## Screening films that contain indium for a chosen band gap

Which of 8 films that contain indium has a band gap of 1.9 eV, within 0.1 eV? We answer this one candidate at a time. Each calculation uses r2SCAN in the unnamed code. The mean nearest-neighbour distance of every candidate is known from earlier calculations. It is shown below.

| candidate | crystal structure | film | mean nearest-neighbour distance (Å) |
|---|---|---|---|
| Sc2InN3(10-10) | P-3m1 | 11.2 Å | 2.1257 |
| Ga2In2Te5S(010) | Cm | 4.2 Å | 2.5627 |
| In2AsP(110) | – | 8 Å, As at the surface | 2.5556 |
| AlGaInAs3(10-10) | P6_3mc | 3.5 Å | 2.4313 |
| GaInO3(100) | C2/m | 6.4 Å | 1.9084 |
| GaInF6(11-20) | R-3 | 10.3 Å | 1.8832 |
| InB3Sb2P2(11-20) | R3m | 9.3 Å | 2.1152 |
| AlGa2In2Sb5(11-20) | R3m | 6.8 Å | 2.7054 |

The choice rests on earlier results for films that contain indium. There, a larger mean nearest-neighbour distance mostly comes with a smaller band gap.

GaInF6(11-20) is calculated first. Its band gap is 4.2 eV.

The value is too high. We choose AlGaInAs3(10-10), whose mean nearest-neighbour distance is larger, at 2.4313 Å. It returns 1.9 eV.

The result meets 1.9 eV. So this crystal is the answer.